Screening crystals that contain lead for a chosen Young's modulus

Out of 10 crystals that contain lead, we want the one with a Young's modulus of 59.89 GPa, within 10.00 GPa. Candidates are calculated in turn with PBEsol, using the unnamed plane-wave code. Here is the mean nearest-neighbour distance of each candidate, as found in earlier calculations.

| candidate | mean nearest-neighbour distance (Å) |
|---|---|
| CdPbO3 (R-3) | 2.171 |
| NbInPb2O6 (Amm2) | 2.032 |
| Si5PbN8 (R-3m) | 1.856 |
| Ba3LaPb2 (Immm) | 3.481 |
| CdPb2SeS2 (P-3m1) | 2.862 |
| Si7Ge4Pb (Cm) | 2.390 |
| SnPb3S4 (Pm-3m) | 2.935 |
| Si5PbC6 (P3m1) | 1.900 |
| In3Pb (Cmmm) | 3.268 |
| Ge2SnPbSe4 (P4/mmm) | 2.913 |

We can use what is known for crystals that contain lead. In earlier results, those with a larger mean nearest-neighbour distance mostly had a lower Young's modulus, so that is how we pick. First up is NbInPb2O6, which gives 86.19 GPa. That is too high, so the next pick has a larger mean nearest-neighbour distance: CdPbO3, at 2.171 Å. It gives 103.28 GPa. Against the rule of thumb, CdPbO3 landed further from the target. The mean nearest-neighbour distance clearly is not the whole story, so we keep going. Since that is too high, we choose Si7Ge4Pb, with a larger mean nearest-neighbour distance of 2.390 Å, and obtain 115.27 GPa. Si7Ge4Pb broke the pattern and moved away from the target. Mean nearest-neighbour distance is only a guide, and we continue the search. Since that is too high, we choose CdPb2SeS2, with a larger mean nearest-neighbour distance of 2.862 Å, and obtain 65.90 GPa. This is the crystal we were after, found after four runs.